Among 8 crystals of two elements, we look for a density of 8.27 g/cm³, within 0.20 g/cm³. Calculations with r2SCAN+rVV10 in the unnamed plane-wave code handle one candidate at a time. For every candidate, the mean atomic mass is already known:

```
candidate,structure,mean atomic mass (u)
CdSe,Cmcm,95.7
GaSb,zinc blende,95.7
BBi,NiAs type,109.9
Sr2C,P-3m1,62.4
Be2C,antifluorite,10.0
SrCl2,R3m,52.8
ZrAg2,fluorite,102.3
CdF2,fluorite,50.1
```

Among crystals of two elements, a higher mean atomic mass usually goes with a higher density. The search uses this as a guide. Starting with GaSb, we get 5.59 g/cm³. That is too low, so the next candidate should have a higher mean atomic mass. The choice is BBi, whose mean atomic mass is 109.9 u. It gives 9.89 g/cm³. The last two results define a straight line. It reaches the target at a mean atomic mass of roughly 104.6 u. ZrAg2, at 102.3 u, is the nearest candidate left, and it gives 7.55 g/cm³. The search ends here without a match. Judging by the results so far and the rule that guided the search, the wanted crystal should have a mean atomic mass between 102.3 u and 109.9 u. None of the untried candidates falls in that range. The closest result came from ZrAg2, with 7.55 g/cm³.